Calculations with DSH, run in VASP, can tell us at which pressure the band gap of S (R-3) comes to 2.6 eV, within a tolerance of 0.1 eV. The atomic positions and cell shapes come from an earlier relaxation with HSE06+D3, a different method from the one used for the values themselves. Only the following settings can be computed: 0, 2, 4 and 8 GPa.

Starting at 0 GPa, the calculation returns 4.3 eV. The first run already used a setting at one end of the available range, and its result came out too high. That leaves only settings on one side to try, so the next run uses 4 GPa. It gives 3.1 eV. Still short of the target, we push on to 8 GPa. The run there yields 2.6 eV. With this, the target of 2.6 eV is met within the tolerance, and no further runs are needed.